Calculations with MACE-MPA-0 in MACE are used to find the biaxial strain in the (100) plane that gives YSc2In2N5 (Immm) a strain normal to the plane of 0.9 %, with a tolerance of 0.1 %. Runs are available at -2, -1, +1 and +2 % and at no intermediate or further settings.

Starting at +1 %, the calculated value is -0.5 %.

So far the result is too low. From physics, a crystal that is stretched in a plane usually gets thinner across it. Accordingly, -1 % was run next, and it gave 0.5 %.

A straight line through the last two runs reaches the target at about -1.8 %. The nearest available setting is -2 %, which gives 1.1 %.

No available setting meets the target. The neighbouring settings -2 % and -1 % give results on either side of 0.9 %, both outside the tolerance. -2 % comes closest with 1.1 %, and linear interpolation places the target at about -1.7 %.